# Target volume per atom of Sc2GaInO6 (R3) and the corresponding biaxial strain in the (0001) plane

At what biaxial strain in the (0001) plane does Sc2GaInO6 (R3) have a volume per atom of 11.92 Å³, within 0.01 Å³? This is determined by calculation, using PW91 in VASP. Runs are limited to 0, +0.5, +1 and +1.5 %, and no intermediate settings are available.

At 0 % the result is 11.79 Å³.

The result stands too low, and stretching a crystal usually gives it more volume. On that basis +1 % is chosen next and gives 11.92 Å³. This meets the target of 11.92 Å³ within tolerance. The search is complete after two runs.